Goal: a longitudinal speed of sound of 4.16 km/s, within 0.05 km/s, among 12 crystals of space group P3m1 that contain platinum. Candidates are calculated singly with EAM in LAMMPS.

Before the search, the volume per atom of each candidate is known from previous calculations, as listed below.

<table>
<tr><th>candidate</th><th>volume per atom (Å³)</th></tr>
<tr><td>FeCoPt</td><td>12.298</td></tr>
<tr><td>CoNiPt</td><td>12.212</td></tr>
<tr><td>FeCo3Pt2</td><td>12.497</td></tr>
<tr><td>CoNiPt2</td><td>12.961</td></tr>
<tr><td>Al6NiCuPt2</td><td>15.841</td></tr>
<tr><td>Fe3CoPt2</td><td>12.548</td></tr>
<tr><td>FeNiPt2</td><td>12.919</td></tr>
<tr><td>AlCuPt2</td><td>14.272</td></tr>
<tr><td>Fe3CoNiPt</td><td>11.458</td></tr>
<tr><td>NiCuPt</td><td>12.244</td></tr>
<tr><td>Al3CuPt</td><td>15.787</td></tr>
<tr><td>FeCoNi9Pt</td><td>11.058</td></tr>
</table>

Among crystals of space group P3m1 that contain platinum, a larger volume per atom mostly goes with a lower longitudinal speed of sound, as earlier results show. The search uses this to pick candidates.

Starting with Al3CuPt, the longitudinal speed of sound comes out as 3.82 km/s.

This is too low, so the next candidate has a smaller volume per atom: AlCuPt2, at 14.272 Å³. It gives 3.99 km/s.

A straight line through the last two results puts the target at a volume per atom of about 12.757 Å³. Of the remaining candidates, FeNiPt2 comes nearest, at 12.919 Å³, and gives 4.08 km/s.

From a straight line through the two latest results, the target lies at a volume per atom of roughly 11.716 Å³. We take Fe3CoNiPt, with 11.458 Å³, and obtain 5.17 km/s.

The result is too high. With a larger volume per atom of 12.548 Å³, Fe3CoPt2 is next and gives 4.14 km/s.

That meets the tolerance. The search ends here after five runs.